Calculations with PET-OMat-S in UPET 0.3.1 serve to establish the share of C replaced by O at which ZrHfC2 (P4/mmm) attains a lattice parameter a of 3.298 Å, within 0.001 Å. The available runs are restricted to the settings 0, 6.25, 12.5 and 25 %.

The first run, at 25 %, gives 3.281 Å.

Because the initial run was made at the extreme setting and its value was too low, the search could continue in one direction only. At 12.5 % the value is 3.298 Å.

This meets the target within the tolerance, and the search is concluded.